Objective: find the pressure at which the maximum atomic spin moment of SrMnBi2 (I4/mmm) reaches 3.663 μB, within 0.010 μB. Method: PBEsol calculations in the unnamed plane-wave code. Calculations can be carried out for 0, 1.5, 3 and 6 GPa only, and at no other setting.

At 0 GPa, the first result is 3.752 μB.

The extreme setting used first gave a value above the target, so the search continues on one side only, with 3 GPa. The result is 3.634 μB.

With the target between the results at 0 GPa and 3 GPa, the intermediate setting 1.5 GPa is run next and gives 3.688 μB.

The results for the adjacent settings 1.5 GPa and 3 GPa enclose 3.663 μB, yet each lies outside the tolerance. The closest result belongs to 1.5 GPa and amounts to 3.688 μB. Joining the two results by a straight line gives an estimate of about 2.2 GPa for the target.